Finding the biaxial strain in the (001) plane at which Al3InBi3As (Cm) reaches a target density

The question here is at which biaxial strain in the (001) plane the density of Al3InBi3As (Cm) reaches 6.117 g/cm³, within 0.020 g/cm³, and we answer it with r2SCAN calculations in VASP. We're limited here, because the only settings available for a run are -2.4, -1.2, 0, +1.2 and +2.4 %.

We start at +2.4 %, which gives 5.859 g/cm³. The value so far is too low, and since stretching a crystal usually lowers its density, the next setting to try is +1.2 %, which gives 5.937 g/cm³.

From the last two runs, a straight line suggests about -1.6 %. So -1.2 % is next, being the nearest we have, and it comes out at 6.106 g/cm³. So we have hit the target of 6.117 g/cm³ within the tolerance, and it took three runs in total.